**Strain along [001] under uniaxial stress required for a target transverse strain in BeBr2 (Ibam)**

A target transverse strain of 0.50 %, with a tolerance of 0.05 %, is set for BeBr2 (Ibam). The required strain along [001] under uniaxial stress is located by calculations with PET-MAD-S 1.6+D3(BJ) in UPET 0.3.1. No settings other than -3, -1.5, +1.5 and +3 % can be used for runs.

At -1.5 %, a value of 0.28 % is obtained in the first run. Because a crystal that is stretched in one direction usually shrinks across it, and the value so far is too low, the search was moved to -3 %. A value of 0.52 % was found. This lies within the tolerance of the target, and the search is stopped here. Interpolation between the runs places exactly 0.50 % at about -2.88 %.